A computational search of films with (010) faces that contain molybdenum for a specified work function

Which of 10 films with (010) faces that contain molybdenum has a work function of 4.68 eV, within 0.03 eV? We calculate the work function one candidate at a time with r2SCAN in VASP. The table lists the mean nearest-neighbour distance for every candidate, taken from previous calculations.

```
candidate      crystal structure    film  mean nearest-neighbour distance (Å)
WMo(010)                    Cmme   6.7 Å                                2.677
W3MoSi8(010)                Cmmm   7.8 Å                                2.523
TiMo3N2(010)                Imm2   8.4 Å                                2.067
TaWMo3(010)                   Cm   8.9 Å                                2.665
Ti3MoN2(010)                Imm2   6.2 Å                                2.014
TiMo(010)                   Cmmm   4.6 Å                                2.637
TiMoP2(010)                 Imm2   4.9 Å                                2.386
WMo2(010)                   Fmmm  11.1 Å                                2.673
Ta2MoCN2(010)               Amm2  13.6 Å                                2.042
WMo2C3(010)                   Cm   8.7 Å                                2.126
```

Prior data on films with (010) faces that contain molybdenum link a larger mean nearest-neighbour distance with a larger work function in most cases. This relation directs the search. First, TiMo3N2(010) is calculated, yielding 3.86 eV. Too low: the next candidate needs a larger mean nearest-neighbour distance. TiMo(010), at 2.637 Å, yields 4.68 eV. This crystal meets the target of 4.68 eV within the tolerance, so the search stops here.